We want the strain along [0001] under uniaxial stress at which the volume per atom of Si2Ge2SnC (P3m1) reaches 19.278 Å³, within 0.020 Å³. PBEsol calculations in GPAW 26.7.0 answer this. We can run the calculation only at -3, -2, -1 and 0 %.

The search starts at -3 %, with a result of 19.166 Å³.
Physics points the way here: stretching a crystal usually gives it more volume. With the value too low, we pick -2 %. The result is 19.273 Å³.
We are within the tolerance now, and the search stops after two runs.